For SiGe (zinc blende), the biaxial strain in the (001) plane is varied until the mean nearest-neighbour distance comes within 0.0010 Å of 2.4149 Å. All runs use PBE in VASP. The settings that can be computed are -0.75, 0, +0.75 and +1.5 %.

The first calculation is done at 0 %. It gives 2.4232 Å. A value that is too high calls for a change of setting. It is known that stretching a crystal usually moves its atoms apart. This points to -0.75 %. With -0.75 %, the value is 2.4154 Å. The result meets the target within the tolerance. No further runs are needed.